For Mg2ZnPd (P4/mmm), the strain along [001] under uniaxial stress is sought at which the volume per atom equals 16.356 Å³ within a tolerance of 0.004 Å³. The calculations are done with PBEsol in GPAW. Calculations can be carried out only at the following settings: -0.5, 0, +0.5 and +1 %.

At −0.5 %, the first calculation yields 16.272 Å³.
With the value too low, the choice of the next setting follows from physics: stretching a crystal usually gives it more volume. The run at 0 % gives 16.300 Å³.
Taking the last two runs and assuming a straight line, the target is expected near +1.00 %. The nearest possible setting is +1 %, and it gives 16.354 Å³.
This is within the tolerance, and the search ends here.